The aim here is to find the biaxial strain in the (11-20) plane at which the Fermi velocity of Al2Cu (CdI2 type) reaches 10.421 ×10⁵ m/s within 0.020 ×10⁵ m/s, using PBEsol calculations in VASP. Runs are available at 0, +1.5, +3 and +4.5 % and at no other settings, which means the setting in question can only be one of these.

At 0 %, the first value obtained is 10.071 ×10⁵ m/s. The first run sat at one end of the available settings, and its value came out too low. That left settings on one side only, so the search moved to +1.5 %, which gave 10.204 ×10⁵ m/s.

A straight line through the last two runs reaches the target at about +3.9 %, so the nearest available setting, +4.5 %, is taken next and gives 10.415 ×10⁵ m/s. This lies within the tolerance, so the search ends here after three runs.